**Biaxial strain in the (110) plane as a control on the volume per atom of AlCu (P4/mmm)**

We search for the biaxial strain in the (110) plane that brings the volume per atom of AlCu (P4/mmm) to 13.355 Å³, with a tolerance of 0.040 Å³. Each run uses r2SCAN in the unnamed plane-wave code. Only the settings -2, -1, 0, +1 and +2 % are available for runs.

At 0 %, the first calculation yields 12.992 Å³.

It is known that stretching a crystal usually gives it more volume. The value so far is too low, so the next run uses +2 %, with a result of 13.380 Å³.

The value is close enough to the target, so the search ends after two runs.